Protocol: the biaxial strain in the (10-10) plane needed for a target in-plane stress of ZnS (P6_3mc)

Aim: the biaxial strain in the (10-10) plane that brings the in-plane stress of ZnS (P6_3mc) to 1.4 GPa, within 0.2 GPa. Method: Stillinger-Weber in LAMMPS. I can run the calculations only at the following settings: -1.6, -0.8, +0.8 and +1.6 %.

Run 1 is at +0.8 %. It gives 0.8 GPa. The last run left the value too low. Given that more stretching needs more tensile stress, the next setting should be +1.6 %. With it I get 1.4 GPa. With this the target is met, and I close the search after two runs.